**Matching a chosen density within crystals of three elements**

Which of 9 crystals of three elements has a density of 8.824 g/cm³, to within 0.200 g/cm³? The density is calculated with PBEsol in SIESTA, one candidate at a time.

The table lists the mean atomic mass of each candidate, which is already known.

```
candidate	mean atomic mass (u)
YH2Cl (P6/mmm)	31.59
HfVO4 (P-42_1m)	48.90
K2HgO2 (I4/mmm)	62.16
Al3CoCu3 (Imm2)	47.22
YTaO4 (Cmmm)	55.64
Ti2TaRu3 (P4/mmm)	96.65
ZrWO4 (I-4m2)	56.51
TaGaC2 (P6_3mc)	68.67
HfNbC2 (P4/mmm)	73.85
```

For crystals of three elements, earlier results link a higher mean atomic mass with a higher density in most cases. That trend steers the choice of candidate. For ZrWO4, the first candidate, the density is 7.508 g/cm³. Below the target, so the search moves to a higher mean atomic mass. TaGaC2, with 68.67 u, gives 8.461 g/cm³. A straight line through the last two results puts the target at a mean atomic mass of about 73.30 u. Of those left, HfNbC2 comes nearest (73.85 u) and gives 10.531 g/cm³. The search ended without a match. The results so far and the rule guiding the search put the mean atomic mass of the wanted crystal between 68.67 u and 73.85 u. No untried candidate falls in that range. The closest result was that of TaGaC2, at 8.461 g/cm³.